# Share of In replaced by Ga as a handle on the density of AlIn5N6 (P31m)

In this exercise, the share of In replaced by Ga is varied until the density of AlIn5N6 (P31m) lies within 0.040 g/cm³ of 6.243 g/cm³. The density is calculated with MACE-MPA-0+D3(BJ) in MACE. You may choose from 0, 40, 60, 80 and 100 %, and no other settings are possible.

The search begins at 100 %, which gives 5.649 g/cm³. Since the starting setting was an extreme one and its result came out too low, the search can only move in one direction. Trying 60 % gives 6.080 g/cm³. A straight line through the last two runs reaches the target at about 45 %. The nearest available setting is 40 %, which gives 6.256 g/cm³. This result lies within the tolerance, and the search ends here.